For InN (zinc blende), the minimum direct gap depends on the pressure. Runs with B3LYP in VASP 6.6.1 find the pressure that gives 1.06 eV, within 0.02 eV. Only the settings 0, 5, 10 and 15 GPa can be computed.

Start at 5 GPa. The run gives 0.94 eV. The value so far is too low. A second run follows at 10 GPa, to see which way to go. Result: 1.06 eV. The result is close enough to the target. No further run is needed.